## Which of the crystals that contain magnesium meets a target maximum zone-centre phonon frequency without LO shift?

The aim is to identify, from 12 crystals that contain magnesium, a crystal whose maximum zone-centre phonon frequency without LO shift equals 200.89 cm⁻¹ with a tolerance of 20.00 cm⁻¹. Candidates are calculated one after another with PET-OMat-S in UPET.

The table below gives the mean nearest-neighbour distance of each candidate, taken from previous calculations.

```
candidate,structure,mean nearest-neighbour distance (Å)
MgCd2AsP,P3m1,2.73
MgZnCd2O4,Amm2,2.06
Mg4OsN4,P-43m,2.09
LaMg2Zn2,I4/mmm,2.83
Li2Mg4NiPt,R-3m,2.74
MgCd2HgS4,I-42m,2.51
Mg3Zn3Cd2S8,Cmm2,2.43
MgHfOs2C4,P4mm,1.78
MgBeCd2Se4,Pmm2,2.45
MgZnCd2Se4,I-4,2.56
YMgAuSn,F-43m,3.10
Mg2Zn3SeS4,R3m,2.40
```

Earlier results for crystals that contain magnesium indicate that those with a larger mean nearest-neighbour distance mostly have a lower maximum zone-centre phonon frequency without LO shift, and this trend guides the choice of candidates.

The initial calculation, for Mg4OsN4, returns a maximum zone-centre phonon frequency without LO shift of 578.39 cm⁻¹. The result is above the target, so MgZnCd2Se4, with a larger mean nearest-neighbour distance of 2.56 Å, is calculated next and gives 275.39 cm⁻¹. From a linear estimate through the last two points, the target should lie at a mean nearest-neighbour distance of approximately 2.68 Å. We therefore calculate MgCd2AsP (2.73 Å), the nearest remaining candidate, obtaining 203.38 cm⁻¹. This crystal thus satisfies the target, and the search ends after three runs in total.